The target is an effective hole mass of 1.58 mₑ, with a tolerance of 0.03 mₑ, and the candidates are 11 crystals that contain aluminium. Their effective hole mass is calculated individually with LDA in Quantum ESPRESSO. Structural relaxation preceded the calculations and was carried out with PBEsol.

For each candidate, the table below gives the band gap obtained in previous calculations.

```
candidate    structure  band gap (eV)
Al5InAs6          P3m1          0.881
Y3Al2InN6         P3m1          1.228
AlGa2N3           Imm2          2.494
ZnAlPS             R3m          1.856
Al4AsP3          P-4m2          1.260
Zn2AlInP2S2        R3m          0.808
AlN               Pa-3          2.248
Al4AsP3          P-43m          1.154
AlGa2InAs4          Pm          0.297
Sc2AlGaO6           R3          4.314
ScAlO3             R3m          3.988
```

Earlier results for crystals that contain aluminium show that those with a larger band gap mostly have a larger effective hole mass. This guides the choice of the next candidate.

ScAlO3 is calculated first and gives 0.88 mₑ. The value lies below the target. Choosing a larger band gap, the next candidate is Sc2AlGaO6 at 4.314 eV, giving 1.59 mₑ. With this result the search among the crystals is complete, after two runs.